The task is to find which of 8 films with (10-10) faces that contain selenium has an electron affinity of 3.270 eV, within 0.040 eV. We calculate the electron affinity for one candidate at a time with PBE in GPAW 26.7.0. The geometries come from an earlier relaxation with PBEsol. From earlier calculations we already know the band gap of every candidate. The values are collected here:

```
candidate           crystal structure                     film  band gap (eV)
Al6SeC3S2(10-10)                    –  10 Å, Al at the surface           1.57
Al5GaSeC3S2(10-10)                  –  10 Å, Ga at the surface           1.48
Zn2CdSe3(10-10)                P6_3mc                    3.5 Å           2.16
ZnSe(10-10)                  wurtzite                    6.9 Å           1.96
Zn3Te2Se(10-10)                     –  11 Å, Se at the surface           1.59
CdSe(10-10)                         –  15 Å, Se at the surface           1.07
Zn2TeSe(10-10)                      –   7 Å, Se at the surface           1.97
Cd3TeSe2(10-10)                     –  11 Å, Te at the surface           0.84
```

For films with (10-10) faces that contain selenium, earlier results suggest that the band gap and the electron affinity move in opposite directions: a larger band gap mostly means a smaller electron affinity. The choice of candidate follows this rule.

We start with Cd3TeSe2(10-10), which gives 4.187 eV. That is too high, so we move to a crystal with a larger band gap: Zn3Te2Se(10-10), at 1.59 eV. It gives 3.786 eV. We are above the target. The next crystal, Zn2CdSe3(10-10), has a larger band gap (2.16 eV) and gives 3.283 eV. This is the one we were looking for, found after three runs.